The task is to find the biaxial strain in the (001) plane at which the maximum atomic spin moment of TiCrCN (Cm) reaches 1.647 μB, within 0.010 μB. Calculations with PBEsol in VASP 6.6.1 answer this. Calculations are available only at -2.4, -1.2, 0, +1.2 and +2.4 %.

At 0 %, the first run gives 1.718 μB. The result is too high. A single run cannot show the direction. The next run is at +1.2 %, and it gives 1.784 μB. A linear estimate from the last two runs puts the target near -1.3 %. The closest setting that can be used is -1.2 %. The run there gives 1.647 μB. The result matches the target of 1.647 μB within the tolerance. No further run is needed.